We calculate the band gap of 8 crystals of space group R32 that contain oxygen one by one with PBE in PySCF until one reaches 2.508 eV within 0.100 eV. All structures have already been relaxed with PBEsol, and we use them as they are. The table below lists the mean atomic mass of each candidate, which is already known.

| candidate | mean atomic mass (u) |
|---|---|
| ZrAl2PbO6 | 44.84 |
| CdTiO3 | 41.65 |
| SnPbBi2O6 | 83.99 |
| LaYAl2O6 | 37.78 |
| KLiTa2O6 | 50.39 |
| Al2SnPbO6 | 47.59 |
| SrZrAl2O6 | 32.88 |
| ZrCdO3 | 50.33 |

The choice follows a trend from earlier results for crystals of space group R32 that contain oxygen: where the mean atomic mass is higher, the band gap is mostly smaller. The first candidate is LaYAl2O6, and its band gap comes out at 4.704 eV. Too high. We therefore turn to KLiTa2O6, whose mean atomic mass is higher at 50.39 u, and obtain 2.590 eV. With this result the crystal matches 2.508 eV, and the search stops after two runs.